The goal is a Young's modulus of 39.8 GPa, within 7.0 GPa, and the candidates are 12 crystals that contain palladium. Calculations with PET-OMat-S in UPET are done for one candidate at a time.

Previous calculations provide the volume per atom for all candidates, summarised here.

```json
[
  {"candidate": "PdRuSiGe", "structure": "Pmn2_1", "volume per atom (Å³)": 14.91},
  {"candidate": "Fe3PdIr3", "structure": "R3", "volume per atom (Å³)": 13.62},
  {"candidate": "CaPd", "structure": "CsCl type", "volume per atom (Å³)": 22.19},
  {"candidate": "In2Ni2Pd", "structure": "P3m1", "volume per atom (Å³)": 16.93},
  {"candidate": "FeCoPd2", "structure": "Cmmm", "volume per atom (Å³)": 13.56},
  {"candidate": "CuAuPd4Sn2", "structure": "Pmmm", "volume per atom (Å³)": 16.62},
  {"candidate": "Fe2Co6Ni6PdPt", "structure": "I-42m", "volume per atom (Å³)": 11.55},
  {"candidate": "Fe3Pd3Pt2", "structure": "P-4m2", "volume per atom (Å³)": 14.35},
  {"candidate": "Nb2Pd3S8", "structure": "Pbam", "volume per atom (Å³)": 21.57},
  {"candidate": "MnFe2Ni5Pd4", "structure": "Pmm2", "volume per atom (Å³)": 12.79},
  {"candidate": "Zr2PdPtSiGe", "structure": "Pmm2", "volume per atom (Å³)": 19.36},
  {"candidate": "Fe4NiPdPt2B4", "structure": "Amm2", "volume per atom (Å³)": 10.37}
]
```

In earlier results for crystals that contain palladium, the volume per atom and the Young's modulus mostly move in opposite directions, so that a larger volume per atom tends to mean a lower Young's modulus. The candidates are picked with this in mind.

We start with FeCoPd2, which gives 189.8 GPa. This is too high, so the next candidate has a larger volume per atom: Nb2Pd3S8, whose volume per atom is 21.57 Å³. It gives 39.9 GPa. This crystal meets the requirement, and the search ends here.